### Sifting through crystals of space group Pmna in pursuit of a given formation energy

Calculations with PBEsol in VASP, made one candidate at a time, are used to find which of 9 crystals of space group Pmna reaches a formation energy of -1.845 eV/atom, within 0.100 eV/atom.

The table below gives the mean atomic mass, already known, for each of the candidates.

<table>
<tr><th>candidate</th><th>mean atomic mass (u)</th></tr>
<tr><td>Sr2ZrHfO6</td><td>54</td></tr>
<tr><td>CdTe5</td><td>125</td></tr>
<tr><td>Nb2Co2CuAg</td><td>79</td></tr>
<tr><td>ZrTiTa2W2</td><td>145</td></tr>
<tr><td>HgTe5</td><td>140</td></tr>
<tr><td>TaPb2BiO6</td><td>90</td></tr>
<tr><td>ZnTe5</td><td>117</td></tr>
<tr><td>SnSb</td><td>120</td></tr>
<tr><td>Sr2HfSnO6</td><td>57</td></tr>
</table>

Previous results for crystals of space group Pmna suggest a useful rule: where the mean atomic mass is higher, the formation energy is mostly higher too. The search makes use of this.

We start with Nb2Co2CuAg, which gives 0.190 eV/atom. That is too high, so the next candidate should have a lower mean atomic mass: Sr2ZrHfO6, with 54 u. It gives -3.459 eV/atom. Joining the last two results with a straight line gives a mean atomic mass of about 65 u for the target, and among the remaining crystals Sr2HfSnO6 (57 u) lies nearest. Its result is -2.934 eV/atom. That brings the search to a close, empty-handed. Both the rule used to pick candidates and the results in hand indicate that the crystal sought would have a mean atomic mass in the range from 57 u to 79 u. There is, though, no candidate yet to be tried within that range. Across all three runs, the nearest figure was -2.934 eV/atom, for Sr2HfSnO6.